For MnZnAlCu (P4mm) I looked for the shear strain between [100] and [001] that gives a mean nearest-neighbour distance of 2.5894 Å, accepting a deviation of up to 0.0020 Å. The calculations were done with PET-OMat-S in UPET. For this check, calculations are possible at 0, +1.12, +2.25 and +3.38 % only, and I cannot add intermediate settings.

My first setting was +1.12 %, which gives 2.5853 Å.

The value is below the target. With only one point I cannot tell which way to move, so I ran a second calculation at +2.25 %, which gives 2.5751 Å.

The change went the wrong way, so the next setting is 0 %, on the opposite side. It yields 2.5953 Å.

Conclusion: no available setting gives 2.5894 Å within tolerance. The results for 0 % and +1.12 %, which sit next to each other, fall on either side of it. +1.12 % comes closest with 2.5853 Å. Interpolating linearly between the two, I expect the target at about +0.7 %.